Locating a crystal with a set density of states near the Fermi level among crystals of space group P4/mmm that contain tungsten

Which of 11 crystals of space group P4/mmm that contain tungsten has a density of states near the Fermi level of 1.227 states/eV per atom, within 0.030 states/eV per atom? Candidates are run in turn with PBEsol in Quantum ESPRESSO.

Candidates and their known mean atomic masses:

| candidate | mean atomic mass (u) |
|---|---|
| TiWC2 | 64 |
| K2ZrWSe6 | 83 |
| K2ZrWS6 | 55 |
| WMoSi4 | 65 |
| K2ZrWO6 | 45 |
| CoNiW2 | 121 |
| SrCaW2O6 | 59 |
| WGeO4 | 53 |
| PtRhW6 | 175 |
| TaAl6W | 66 |
| TiRh2W | 109 |

The choice of candidates follows a trend seen earlier for crystals of space group P4/mmm that contain tungsten. Where the mean atomic mass is higher, the density of states near the Fermi level is mostly higher as well.

First candidate: K2ZrWSe6. Calculated density of states near the Fermi level: 0.479 states/eV per atom. This is too low, so a crystal with a higher mean atomic mass is next: CoNiW2, with 121 u. It gives 1.226 states/eV per atom. This crystal meets the target, and no further candidates need to be checked.